I am searching 12 crystals of space group I-4m2 for a band gap of 1.98 eV, within 0.08 eV, calculating one candidate at a time with PBEsol+D3(BJ) in SIESTA. Earlier calculations give the following volumes per atom for the candidates:

```
candidate,volume per atom (Å³)
Al2BAs3,19.439
Al3Ga2P5,20.168
Al3Ga2Sb5,28.535
Mg2HgTe2Se,30.798
Al4GaAs3N2,17.030
Mg5SeS4,23.064
Al5As2P3,21.173
Cd4HgSe5,28.091
Al2InN3,11.872
In3Sb2As,31.882
Al3Ga2As5,22.666
Hg5SeS4,25.531
```

I go by a trend among crystals of space group I-4m2: a larger volume per atom usually comes with a smaller band gap.

First run: Al2BAs3, with a band gap of 0.81 eV. Too low. I moved to Al2InN3, whose volume per atom is smaller (11.872 Å³), and got 1.93 eV. Good enough: this crystal meets the target, and it took two runs.